**Finding a crystal with a chosen formation energy among crystals that contain indium**

Among 10 crystals that contain indium, we look for one whose formation energy comes to -0.460 eV/atom, allowing 0.060 eV/atom either way. We calculate the formation energy with HSE06 in the unnamed code, one crystal at a time.

Earlier calculations give us the mean nearest-neighbour distance of every candidate. These values are collected in the following table.

| candidate | mean nearest-neighbour distance (Å) |
|---|---|
| NbInO4 (P2/c) | 1.9457 |
| InCuAg2 (I4/mmm) | 2.8853 |
| InAu2BS4 (I-4) | 2.1524 |
| Ga3InP4 (Pm-3m) | 2.6127 |
| Y3Mg2In (P-3m1) | 3.2094 |
| Y3Sc2InN6 (C2/m) | 2.2885 |
| Ga2In2Bi3As (Pmm2) | 2.7172 |
| InAgSeS (R3m) | 2.7253 |
| InIrO4 (I4_1md) | 1.9381 |
| LiIn2AgS4 (I-4) | 2.4760 |

Earlier calculations on crystals that contain indium show a trend that guides our choice: crystals of this kind with a larger mean nearest-neighbour distance mostly have a higher formation energy.

We begin the search with InIrO4. The result is -0.914 eV/atom. Since the value is too low, a crystal with a larger mean nearest-neighbour distance is chosen next. This is Y3Sc2InN6, with 2.2885 Å, and it gives -1.510 eV/atom. The result for Y3Sc2InN6 moved away from the target, against the rule of thumb. So the mean nearest-neighbour distance is not all that matters here. We continue the search. Since the value is too low, a crystal with a larger mean nearest-neighbour distance is chosen next. This is InAgSeS, with 2.7253 Å, and it gives -0.446 eV/atom. The result for InAgSeS, -0.446 eV/atom, meets the target of -0.460 eV/atom. The search is finished after three runs.